I looked for the share of Sn replaced by Ge that gives SnSe (Pnma) a mean nearest-neighbour distance of 2.75 Å, allowing 0.01 Å either way. The calculations use r2SCAN+rVV10 in VASP. The available runs cover 0, 25, 62.5, 87.5 and 100 % and nothing in between.

The first run, at 100 %, gives 2.55 Å. My first run used a setting at one end of the available range, and the value came out too low. That left only the settings on one side. I ran 87.5 % next, and it gave 2.57 Å. That moved toward the target without reaching it. Next is 62.5 %, further on, which gives 2.59 Å. Since the last step fell short, I continue to 25 % and get 2.66 Å. I go further in the same direction, to 0 %, and obtain 2.75 Å. This result meets the target within the tolerance, and five runs were enough.

All runs described above are listed below in the order I made them.

```
share replaced (%)  mean nearest-neighbour distance (Å)
100                                                2.55
87.5                                               2.57
62.5                                               2.59
25                                                 2.66
0                                                  2.75
```